For 8 crystals that contain indium, the shear modulus is calculated with PET-MAD-S 1.6+D3(BJ) in UPET 0.3.1, candidate by candidate, until one reaches 28.67 GPa within 2.00 GPa. Earlier calculations give the volume per atom of each candidate, listed below.

| candidate | volume per atom (Å³) |
|---|---|
| Ga3In2As5 (C2) | 24.546 |
| In2TeSe (P3m1) | 32.182 |
| ZnIn4CdSe8 (C2) | 27.654 |
| In2BiSbTe6 (Cm) | 32.100 |
| GaIn4N5 (R3m) | 14.610 |
| GaInHgTe4 (Aem2) | 33.203 |
| InB7N8 (Cm) | 11.589 |
| InP (R-3m) | 25.390 |

Earlier results for crystals that contain indium show that those with a larger volume per atom mostly have a lower shear modulus. The search uses this to choose the next candidate. The search starts with GaIn4N5, which gives 57.65 GPa. Too high. The next candidate, ZnIn4CdSe8, has a larger volume per atom of 27.654 Å³ and gives 18.05 GPa. A straight line through the last two results puts the target at a volume per atom of about 24.156 Å³. Of the remaining candidates, Ga3In2As5 comes nearest, at 24.546 Å³, and gives 34.57 GPa. Linear estimate from the last two results: a volume per atom of about 25.656 Å³. Nearest candidate left: InP, with 25.390 Å³, giving 28.90 GPa. That is within the tolerance, which ends the search with this crystal.